**Determination of the biaxial strain in the (100) plane that gave Hf2TiCrN4 (P2/m) the wanted volume per atom**

For Hf2TiCrN4 (P2/m), the biaxial strain in the (100) plane was sought at which the volume per atom equalled 10.651 Å³ to within 0.010 Å³. All runs used PBE in the unnamed plane-wave code. The available runs covered 0, +0.5, +1 and +1.5 %, and nothing in between or beyond.

The first run, at 0 %, gave 10.515 Å³. Because stretching a crystal usually gives it more volume, and because the value so far was too low, the search continued with +1 %. This run gave 10.645 Å³. This satisfied the target value, 10.651 Å³, within the tolerance. The search was stopped after two runs.